Target maximum atomic spin moment within a set of crystals of space group I-42m

Using VASP 6.6.1 with PBE+U, the maximum atomic spin moment is calculated for candidates from 14 crystals of space group I-42m, one at a time, until one reaches 6.62 μB within 0.20 μB.

The candidates and their volume per atom, as obtained in earlier calculations, are tabulated below.

<table>
<tr><th>candidate</th><th>volume per atom (Å³)</th></tr>
<tr><td>NaMn2InTe4</td><td>36.4</td></tr>
<tr><td>Zn3Fe4O6F6</td><td>14.6</td></tr>
<tr><td>La5Gd2Pt16</td><td>20.7</td></tr>
<tr><td>NaMn2InSe4</td><td>29.1</td></tr>
<tr><td>EuAu4Pb6</td><td>29.8</td></tr>
<tr><td>ScNi2F8</td><td>11.3</td></tr>
<tr><td>GdRh4Ge4Sn2</td><td>19.2</td></tr>
<tr><td>NaMn2InS4</td><td>25.1</td></tr>
<tr><td>YNi2F8</td><td>12.1</td></tr>
<tr><td>Gd6Zn16Cu7</td><td>17.3</td></tr>
<tr><td>GdOs4Sn6</td><td>21.9</td></tr>
<tr><td>Mg2VF8</td><td>10.7</td></tr>
<tr><td>Eu2Mn9Ru5</td><td>16.1</td></tr>
<tr><td>RbFe3F10</td><td>11.2</td></tr>
</table>

The choice is guided by earlier results for crystals of space group I-42m, in which a larger volume per atom usually accompanies a larger maximum atomic spin moment.

The first candidate is RbFe3F10, whose maximum atomic spin moment comes out at 4.43 μB. With the value below the target, a candidate with a larger volume per atom is needed, and GdRh4Ge4Sn2 (19.2 Å³) gives 6.91 μB. Drawing a straight line through the two latest results gives a volume per atom of about 18.3 Å³. Gd6Zn16Cu7, with 17.3 Å³, is the nearest of those remaining and gives 6.97 μB. With Gd6Zn16Cu7 the value drifted away from the target instead of approaching it. This indicates that the volume per atom is not the whole story, and the search continues. With the value above the target, a candidate with a smaller volume per atom is needed, and Eu2Mn9Ru5 (16.1 Å³) gives 6.67 μB. That matches the target of 6.62 μB to within tolerance, so this crystal is the one sought, found after four runs.